### A search for a set band gap across crystals that contain tellurium

We calculate the band gap of 11 crystals that contain tellurium one by one with r2SCAN0 in VASP until one lands within 0.05 eV of 1.72 eV. A prior HSE06+D3 relaxation fixes the structures used here.

Each candidate's mean atomic mass is already known and appears below.

```
candidate,mean atomic mass (u)
AlGaTe5 (Cm),105.0
BiSb3Te4Se2 (Pm),124.3
Al2Te5 (C2/m),98.9
BiSbTe2Se (P2/m),133.0
AlGa3Te10 (P1),108.0
Te2C (rutile),89.1
Al3GaTe10 (P1),101.9
Bi2Te2Se (R-3m),150.4
Ga2Te5 (C2/m),111.1
Sb2Te2Se (R-3m),115.5
Bi3SbTe4Se2 (Pm),141.7
```

Among crystals that contain tellurium, those with a higher mean atomic mass mostly have a smaller band gap, according to earlier results. We use this to choose the next candidate.

The first calculation, for Ga2Te5, returns a band gap of 1.58 eV.

Below target. Next comes AlGaTe5, with a lower mean atomic mass (105.0 u), and the result is 1.86 eV.

The straight line through the two latest results hits the target near a mean atomic mass of 108.0 u. AlGa3Te10, at 108.0 u, is the nearest remaining choice and returns 1.70 eV.

This crystal satisfies the target of 1.72 eV within the tolerance, and the search closes after three runs.